Question: for which strain along [001] under uniaxial stress is the density of WMoP2I2 (Pmc2_1) equal to 7.47 g/cm³, within 0.01 g/cm³? I settle it with calculations at the rev-vdW-DF2 level in VASP. For the calculations, I am limited to -1, 0, +1 and +2 %.

At 0 % I obtain 7.44 g/cm³.
With the value too low, I use the fact that stretching a crystal usually lowers its density and pick −1 % next. This gives 7.47 g/cm³.
The result lies within the tolerance, and I end the search.